The task is to find, among 9 crystals that contain zinc, one with a density of 4.00 g/cm³, to within 0.10 g/cm³. Each candidate is calculated separately with PBE in the unnamed code. The table below lists each candidate with its mean atomic mass, which is known in advance.

\begin{tabular}{lrr}
\hline
candidate & structure & mean atomic mass (u) \\
\hline
Zn6SnSe7 & I4/mmm & 76 \\
Zn2Cd2SeS3 & Amm2 & 66 \\
Ba2ZnCdSe2O2 & Pm & 80 \\
CaZnO2 & P-6m2 & 34 \\
ZnHgS2 & P4/mmm & 83 \\
ZnSiBi2 & R3m & 128 \\
ZnF2 & fluorite & 34 \\
VMnZn & Ama2 & 57 \\
LaZn & CsCl type & 102 \\
\hline
\end{tabular}

Within crystals that contain zinc, the density has mostly been higher where the mean atomic mass is higher, according to earlier results. This rule, limited to crystals that contain zinc, steers the choice of candidates.

We begin with LaZn. Its density comes out as 6.36 g/cm³. The value is too high. A lower mean atomic mass should help, so CaZnO2 (34 u) is next. Its result is 3.99 g/cm³. This crystal meets the target of 4.00 g/cm³, and the search stops after two runs.